Among 11 crystals that contain gallium, one is wanted with a density of 3.946 g/cm³, give or take 0.070 g/cm³. The density comes from rVV10 calculations in the unnamed code, run for one candidate at a time. The mean atomic mass of each candidate is already known and listed below.

```
candidate,structure,mean atomic mass (u)
GaNiS2Br2,Pmm2,59
Ga2Se3S2,Cm,63
Ga4Te5Se,Cm,100
Ga2Se2S3,C2/m,56
GaGeSbTe4,R3m,111
Sc2GaInGe4Te10,P3m1,102
ScGa3GeTe7,P3m1,102
GaB3Sb2N2,Pmm2,47
AlGa2BP4,Pmm2,38
Ga4Se3S,Cm,68
Ga3InTe4,P3m1,104
```

Earlier results for crystals that contain gallium show that those with a higher mean atomic mass mostly have a higher density, which helps guide the choice. Starting with GaNiS2Br2, the calculation gives 4.424 g/cm³. Since the result is above the target, a crystal with a lower mean atomic mass comes next. AlGa2BP4, at 38 u, gives 2.764 g/cm³. The last two results, joined by a straight line, suggest a mean atomic mass of about 53 u. Next is therefore Ga2Se2S3, at 56 u, the nearest remaining candidate, giving 3.975 g/cm³. The result falls within the tolerance, so this crystal is the answer and no more candidates need checking.